Matching a target elastic constant C12 of ZnSiN2 (P3m1) through adjustment of the biaxial strain in the (0001) plane

For ZnSiN2 (P3m1), the biaxial strain in the (0001) plane is to be found at which the elastic constant C12 equals 116.2 GPa within 2.0 GPa. To this end, a series of calculations is performed in Quantum ESPRESSO with PBEsol. Runs were possible at -2, -1, 0, +1 and +2 % only, and the discussion below is confined to these settings.

A first run is made at 0 %, yielding 126.8 GPa.

As the value exceeds the target and the direction of change is not yet known, a second run is carried out at +1 %. It gives 116.9 GPa. With this result, the target of 116.2 GPa is met within the tolerance, and the search concludes after two runs.